The task is to find which of 15 films that contain bismuth has an ionisation energy of 9.45 eV, within 0.10 eV. The ionisation energy is calculated for one candidate at a time with PBEsol in Quantum ESPRESSO 7.5. Earlier calculations provide the band gap for the candidates as follows.

| candidate | crystal structure | film | band gap (eV) |
|---|---|---|---|
| GaBiO3(11-20) | R3c | 8.3 Å | 2.3 |
| SrZrBi2(11-20) | R-3m | 4.3 Å | 0.7 |
| TaBiTe4(100) | Pmn2_1 | 3.9 Å | 1.8 |
| MgTiBi2O6(11-20) | R-3 | 11.3 Å | 2.0 |
| AlBBiAs(11-20) | R3m | 3.9 Å | 1.1 |
| Ga2InBiSb2(11-20) | P3m1 | 8.9 Å | 0.4 |
| BiSb3Te4Se2(010) | Cm | 4.2 Å | 1.2 |
| CsBiF6(11-20) | R-3 | 4.0 Å | 3.4 |
| NaBiS2(100) | Fdd2 | 9.9 Å | 0.9 |
| BiSbSe3(100) | Pnma | 5.8 Å | 0.9 |
| NaBiSe2(11-20) | R3m | 9.8 Å | 1.3 |
| BiP(11-20) | R3m | 10.2 Å | 0.2 |
| BiVO4(001) | I4_1/a | 8.7 Å | 2.0 |
| BiS2(001) | C2/m | 22.0 Å | 1.0 |
| AgBiO2(010) | C2/m | 5.3 Å | 1.3 |

Among films that contain bismuth, a larger band gap mostly goes with a higher ionisation energy, according to earlier results. This guides the choice of candidates.

First calculated is GaBiO3(11-20). Its ionisation energy comes out as 6.47 eV. Since the value is below the target, a crystal with a larger band gap is chosen next. This is CsBiF6(11-20), at 3.4 eV, and it gives 9.40 eV. This crystal is the one that was looked for, and the search ends after two runs.